### Lattice parameter b of NiSi (Pnma) as a function of pressure

This section describes a search for the pressure that brings the lattice parameter b of NiSi (Pnma) to 3.3341 Å, within 0.0020 Å. All runs use r2SCAN in GPAW. Calculations are available only at the following settings: 0, 3, 6 and 12 GPa.

The search begins at 0 GPa, where the result is 3.3428 Å. At this stage the result is too high. It is known that pressure usually shortens the lattice parameters. The search therefore moves to 3 GPa, where the calculated value is 3.3350 Å. As this lies within the tolerance, the search terminates here.